## Locating a target maximum zone-centre phonon frequency without LO shift among crystals of three elements

The question here is which of 14 crystals of three elements has a maximum zone-centre phonon frequency without LO shift of 1081.48 cm⁻¹, within 20.00 cm⁻¹. The maximum zone-centre phonon frequency without LO shift is calculated with rigid-ion Morse in LAMMPS, one candidate at a time. The following table gives the known mean atomic mass for every candidate.

```
candidate  structure  mean atomic mass (u)
ZrSiO4        P6_3mc                    31
SnSiO4         P-3m1                    35
MnSiO3           R-3                    26
SrMgO2        P4/mmm                    36
MgZn4O5           Cm                    37
ZrTi3O8         P2/m                    30
CaZn5O6         P3m1                    39
Si3GeO8         Pmmm                    24
Ba2GeO4       I4/mmm                    59
CoNi5O6        P-3m1                    37
MgZnO2          R-3m                    30
MgZn5O6           R3                    37
SnSiO4            P2                    35
Sr2MnO3         C2/c                    46
```

In earlier results for crystals of three elements, the mean atomic mass and the maximum zone-centre phonon frequency without LO shift mostly move in opposite directions, those with a higher mean atomic mass having a lower maximum zone-centre phonon frequency without LO shift. We follow this trend in choosing. For SnSiO4 (P2), the first candidate, the result is 994.51 cm⁻¹. Since the result is too low, we move to ZrSiO4, whose mean atomic mass of 31 u is lower. Its result is 1073.66 cm⁻¹. That settles the search: this crystal is the one that was looked for.